Setting the uniaxial stress of Sb2TeSe2 (R-3m) by strain along [11-20] under uniaxial stress

This memo tracks a search on Sb2TeSe2 (R-3m). The strain along [11-20] under uniaxial stress is varied until the uniaxial stress is 1.16 GPa within 0.10 GPa. All runs use r2SCAN+D3(BJ) in the unnamed code. Results can be obtained only for -2, -1, +1 and +2 %.

At -2 %, the first calculation gives -1.32 GPa. The value so far is too low. Since more stretching needs more tensile stress, the next setting is +1 %. It gives 0.61 GPa. A straight line through the last two runs reaches the target at about +1.9 %. The nearest available setting is +2 %. It gives 1.19 GPa. This is within the tolerance. The search ends after three runs.